## Selection of crystals of space group Cm by longitudinal speed of sound

The question considered here is which of 8 crystals of space group Cm has a longitudinal speed of sound of 5.0 km/s, within 0.1 km/s. The longitudinal speed of sound is calculated for one candidate at a time with SevenNet-l3i5 in SevenNet.

Previous calculations have established the mean nearest-neighbour distance of all candidates. The values are collected in the table that follows.

```
candidate     mean nearest-neighbour distance (Å)
Ga2In4As5P                                   2.56
AlB5P6                                       1.99
AlGaIn4As5P                                  2.56
ScAlGaInO6                                   1.88
ZrSi5Ge6                                     2.43
Mg2ZnSi2GeP6                                 2.30
Ga2Pt3Sn2                                    2.63
WSiGe                                        2.66
```

The choice follows a trend seen in earlier results for crystals of space group Cm, in which a larger mean nearest-neighbour distance mostly goes with a lower longitudinal speed of sound.

Starting with AlGaIn4As5P, one obtains a longitudinal speed of sound of 4.3 km/s.

The value lies below the target. The search therefore turns to ZrSi5Ge6, whose mean nearest-neighbour distance of 2.43 Å is smaller, and obtains 4.8 km/s.

According to a linear estimate, a mean nearest-neighbour distance of approximately 2.38 Å should meet the target. The nearest of the remaining crystals is Mg2ZnSi2GeP6, whose mean nearest-neighbour distance is 2.30 Å, and the calculation gives 5.4 km/s.

The search ends without a match. From the results so far and the rule that guided the search, the wanted crystal should have a mean nearest-neighbour distance between 2.30 Å and 2.43 Å. None of the untried candidates falls in that range. The closest result was that of ZrSi5Ge6, at 4.8 km/s.